This section looks for the pressure at which Ba2SiO4 (Pnma) has a minimum direct gap of 4.891 eV. A deviation of 0.009 eV is allowed. The calculations use PBEsol in VASP. Runs are possible only at the following settings: 0, 1.5, 3 and 6 GPa.

I started at 0 GPa. This gives 4.825 eV. The first result, taken at the outermost setting, was under the target. The search can only move one way from there, so 3 GPa followed, giving 4.917 eV. The last two runs define a straight line. This line reaches the target at roughly 2.2 GPa. The run at the nearest setting, 1.5 GPa, gives 4.873 eV. The target of 4.891 eV cannot be met with the available settings. It lies between the results of the neighbours 1.5 GPa and 3 GPa. Both results are outside the tolerance. The nearest is 1.5 GPa, at 4.873 eV. The target would be reached at about 2.1 GPa on a straight line between them.